Question: which of these 12 crystals that contain lead reaches an elastic constant C33 of 110.72 GPa, within 3.00 GPa? I answer it by calculating candidates one by one with SevenNet-l3i5 in SevenNet. I start from the volumes per atom found in earlier calculations, listed here for each candidate.

| candidate | structure | volume per atom (Å³) |
|---|---|---|
| ZnPbSe2 | R-3m | 24.23 |
| Ba3TaPb2O9 | P4/mmm | 16.16 |
| ZnPbPF | P4/nmm | 18.17 |
| HgPbTe2 | P3m1 | 42.41 |
| CsPbIF2 | P4/mmm | 33.04 |
| ZrPb3 | I4/mmm | 27.47 |
| SnPbBi2O6 | R-3 | 16.95 |
| CdFePtPb | P4mm | 18.28 |
| CdPbF4 | P4/mmm | 15.83 |
| ZnPbTeSe | P3m1 | 33.19 |
| MgPbSb4O12 | P-31m | 13.68 |
| SnPbSeO2 | P4/mmm | 18.85 |

Among crystals that contain lead, a larger volume per atom has mostly gone with a lower elastic constant C33 in earlier results, and this guides my choice.

I begin with CdPbF4 and get an elastic constant C33 of 132.87 GPa. The result is above the target. Next I try ZnPbSe2, whose volume per atom is larger (24.23 Å³), and obtain 105.61 GPa. The value is too low, so the next candidate is SnPbSeO2, with a smaller volume per atom of 18.85 Å³. It yields 109.29 GPa. The result is within the tolerance, so this is the crystal I wanted.